A lattice parameter c of 7.1874 Å, within 0.0600 Å, is wanted from one of 11 crystals with the wurtzite structure. Calculations with PET-OMat-S in UPET test the candidates one after another.

The candidates and their known mean atomic mass are as follows.

| candidate | mean atomic mass (u) |
|---|---|
| AlP | 29.0 |
| NiS | 45.4 |
| BAs | 42.9 |
| BP | 20.9 |
| InP | 72.9 |
| GaP | 50.3 |
| FeSe | 67.4 |
| LiCl | 21.2 |
| ZnSe | 72.2 |
| SiSn | 73.4 |
| HgTe | 164.1 |

For crystals with the wurtzite structure, earlier results show that a higher mean atomic mass mostly goes with a larger lattice parameter c. This guides the choice. The first calculation, for FeSe, gives a lattice parameter c of 6.4977 Å. The value is too low. Next comes SiSn, whose mean atomic mass is higher, at 73.4 u. It gives 7.0401 Å. That is too low. So we take a crystal with a higher mean atomic mass: HgTe, at 164.1 u. It gives 7.7124 Å. No crystal was found. Judging by the results and the search rule, the wanted mean atomic mass lies between 73.4 u and 164.1 u. Every untried candidate falls outside this window. The nearest value came from SiSn, with 7.0401 Å.